Which of the crystals that contain carbon has the target density?

Using PBE in VASP 6.6.1, we go through 14 crystals that contain carbon one by one, looking for a density of 2.960 g/cm³ within 0.400 g/cm³. The table below lists the mean atomic mass of each candidate, which is already known.

```
candidate                  mean atomic mass (u)
Ba3TeC3 (Pm-3m)                              82
SiPb2C13 (P1)                                37
Sn4C (I-43m)                                 97
CaScC3 (cubic perovskite)                    24
CdSb2C (I-42d)                               92
WC (Cmmm)                                    98
LaMoC2 (P-4m2)                               65
Zr2Pb3C3 (Cmmm)                             105
HfB4C (P6/mmm)                               39
Ta5C (P-6m2)                                153
HfC3 (Cu3Au type)                            54
Zn3C (Cu3Au type)                            52
W2MoC4 (I4/mmm)                              73
P4C (I-43m)                                  27
```

For crystals that contain carbon, earlier calculations suggest that the mean atomic mass and the density tend to rise together: a higher mean atomic mass mostly means a higher density. That guides which candidate to try.

1. We start with CdSb2C, which gives a density of 6.278 g/cm³.
2. The result is too high, so the next mean atomic mass should be lower. LaMoC2 has 65 u. It gives 6.138 g/cm³.
3. Being too high, this points towards a lower mean atomic mass. The candidate SiPb2C13, with a mean atomic mass of 37 u, gives 5.469 g/cm³.
4. The value lies above the target, and CaScC3, whose mean atomic mass of 24 u is lower, is tried next. The result is 2.594 g/cm³.

This crystal meets the requirement, which finishes the search after four runs.